### Crystals of space group P6/mmm: looking for a suitable Young's modulus

The question was which of 12 crystals of space group P6/mmm has a Young's modulus of 263 GPa, to within 9 GPa. I calculated the Young's modulus for one candidate at a time with PET-MAD-S 1.6 in UPET 0.3.1.

Earlier calculations already give us the mean nearest-neighbour distance for every candidate, listed here:

| candidate | mean nearest-neighbour distance (Å) |
|---|---|
| LiGa2 | 2.631 |
| Nb4Al3 | 2.631 |
| Ta4Cu3 | 2.570 |
| NbAl2 | 2.650 |
| WSe3 | 2.446 |
| HfB2 | 2.036 |
| NaAlGa3 | 2.782 |
| CaZn3Cu2 | 2.611 |
| SrHg2 | 3.114 |
| WO3 | 1.899 |
| WS3 | 2.331 |
| Sc2Nb2Al3 | 2.725 |

For crystals of space group P6/mmm, previous results suggest that where the mean nearest-neighbour distance is larger, the Young's modulus is mostly lower. I let that guide the search. The search began with SrHg2, giving 39 GPa. With the result too low, I turned to Ta4Cu3, which has a smaller mean nearest-neighbour distance (2.570 Å), and obtained 263 GPa. So this is the crystal in question, and the search ended after two runs.